**Target formation energy across crystals that contain gallium**

This search looks for a formation energy of -0.76 eV/atom, within 0.08 eV/atom, among 12 crystals that contain gallium, calculating one candidate at a time with revPBE+D3 in SIESTA.

From earlier calculations, the candidates have the following mean nearest-neighbour distances:

```
candidate,structure,mean nearest-neighbour distance (Å)
GaIn3As4,P-43m,2.5777
Ga4GeO8,C2/m,1.8861
Ga4SbP3,P-43m,2.4402
GaIn2As3,I-4m2,2.5934
GaSe,P-6m2,2.4814
Ga2O3,C2/m,1.8931
GaIn2Sb3,I-4m2,2.7837
GaIn3Sb4,P-43m,2.7699
GaS,P-6m2,2.3710
Ga4AsP3,P-43m,2.4012
Al3GaO6,Cm,1.8279
AlGa3O6,Cm,1.8779
```

Earlier results for crystals that contain gallium show that a larger mean nearest-neighbour distance mostly goes with a higher formation energy. This guides the choice. Candidate one is Ga4GeO8, at -1.81 eV/atom. Below the target. Next is GaS, whose mean nearest-neighbour distance is larger at 2.3710 Å, giving -0.80 eV/atom. This is the crystal the search was looking for.